**Formation energy of Sc2O3 (R-3c) as a function of share of Sc replaced by Ga**

Calculations with PBE in VASP determine the share of Sc replaced by Ga at which the formation energy of Sc2O3 (R-3c) comes to −1.848 eV/atom, within 0.090 eV/atom. The available settings are limited to 0, 25, 50, 75 and 100 %.

The first run, at 0 %, gives −3.522 eV/atom.

An end-of-range setting was used first. Its value was too low, and only one direction was left open. The next run, at 25 %, gave −3.072 eV/atom.

A straight line through the last two runs reaches the target at about 93 %. The nearest available setting, 100 %, gives −1.813 eV/atom.

The target of −1.848 eV/atom is met within the tolerance, and the search is complete.